### Y2Br3N (Ibam): which pressure gave the volume per atom we were after

We used VASP with r2SCAN to work out which pressure gave Y2Br3N (Ibam) a volume per atom of 23.8 Å³, allowing 0.1 Å³ either way. Only the settings 0, 1.5, 3 and 4.5 GPa are admissible for the calculations.

At 0 GPa, the starting point, the calculation gave 24.4 Å³.

At this point the value was too high. We knew that pressure lowers the volume per atom, so we moved to 1.5 GPa, which gave 23.8 Å³.

This was close enough to 23.8 Å³, so no further runs were needed.